The aim is a mean nearest-neighbour distance of 1.9181 Å (tolerance 0.0007 Å) for Al2WMoN4 (P3m1), to be reached by adjusting the strain along [0001] under uniaxial stress. All runs are carried out with SevenNet at the SevenNet-0 level. Calculations are available only at the settings -1.5, -0.75, 0, +0.75 and +1.5 %.

A first calculation is made at +0.75 %, with the result 1.9284 Å. So far the value is too high. It is known that stretching a crystal usually moves its atoms apart, and the search is therefore moved to -0.75 %, where 1.9211 Å results. On a straight line through the last two results the target lies near -1.37 %. This is approximated by -1.5 %, which gives 1.9181 Å. The tolerance is met, and no further runs are needed. In all, three runs were made.